Band gap of BN (P6_3/mmc) as a function of biaxial strain in the (0001) plane

For BN (P6_3/mmc), the biaxial strain in the (0001) plane is sought at which the band gap equals 3.67 eV to within 0.02 eV. Each run uses rVV10 in the unnamed code. The available settings are limited to -2.4, -1.2, 0, +1.2 and +2.4 %.

The first run, at +2.4 %, gives 3.38 eV. The first run sat at the limit of the available settings and fell short of the target. The next run, with 0 %, gives 3.58 eV. A linear estimate from the last two runs places the target near -1.1 %. The closest setting that can be run is -1.2 %, and it gives 3.67 eV. With this result inside the tolerance, the search is complete after three runs.